Among 13 crystals that contain magnesium, I searched for one with a formation energy of −1.8192 eV/atom, within 0.1000 eV/atom. The calculations used PBEsol in VASP, one candidate per run. The mean nearest-neighbour distance of every candidate is already known from earlier calculations. I have listed them below.

```
candidate,mean nearest-neighbour distance (Å)
Y4Mg2GeSb3 (Amm2),2.935
MgCdTe2 (Cm),2.793
CaYbMg4 (P-6m2),3.218
MgHgAsBr (P3m1),2.565
Mg2NbAlO6 (Fm-3m),2.016
MgZn2O3 (P3m1),1.973
Mg2ZnCd2O5 (Cm),2.013
MgCd2CuS4 (P3m1),2.409
MgSb2 (P2_1/m),2.929
MgTiO3 (P4mm),1.877
MgAgN (P6_3/mmc),2.286
Mg2HgTe3 (I-4m2),2.792
LiMg (R-3m),3.083
```

Among crystals that contain magnesium, a larger mean nearest-neighbour distance mostly goes with a higher formation energy. That is what earlier results show. It guided my choice here.

The search began with Mg2HgTe3. That gives −0.5866 eV/atom.

That is too high. So the next candidate has a smaller mean nearest-neighbour distance: MgAgN, at 2.286 Å. It gives 0.1932 eV/atom.

With MgAgN, the rule of thumb failed. Other factors besides mean nearest-neighbour distance matter here. A crystal with a smaller mean nearest-neighbour distance is needed because the last value is too high. The choice falls on MgTiO3 (mean nearest-neighbour distance 1.877 Å), which gives −2.8337 eV/atom.

A straight line through the last two results puts the target at a mean nearest-neighbour distance of about 2.014 Å. Mg2ZnCd2O5 comes nearest among those left, at 2.013 Å. It gives −1.7695 eV/atom.

So Mg2ZnCd2O5 fits, with a result of −1.7695 eV/atom. I needed four runs to get there.